Uniaxial stress of La2Al6AgAu (P4mm) as a function of strain along [010] under uniaxial stress

At which strain along [010] under uniaxial stress does the uniaxial stress of La2Al6AgAu (P4mm) reach 2.2 GPa, within 0.2 GPa? Calculations with PBEsol in GPAW answer this. The available settings are limited to -2, -1, +1 and +2 %.

A first calculation at −1 % yields −1.2 GPa.

So far the value was too low. The next setting, +2 %, lies on the side indicated by the fact that more stretching needs more tensile stress. Its result was 2.2 GPa.

The target of 2.2 GPa is met within the tolerance, and the search is complete.